At which biaxial strain in the (001) plane does the mean nearest-neighbour distance of GaP (zinc blende) reach 2.3937 Å, within 0.0010 Å? You answer this with PBE+D3 calculations in GPAW. For this task, you pick your runs from 0, +0.8, +1.6 and +2.4 % and from nothing else.

The search begins at 0 %, which gives 2.3864 Å. The current value is too low. From physics we know that stretching a crystal usually moves its atoms apart, so +1.6 % is the sensible next choice. It yields 2.4001 Å. Drawing a straight line through the last two results puts the target near +0.85 %. The run at +0.8 %, the nearest setting, gives 2.3932 Å. That meets the target within the tolerance. The search ends here, after three runs.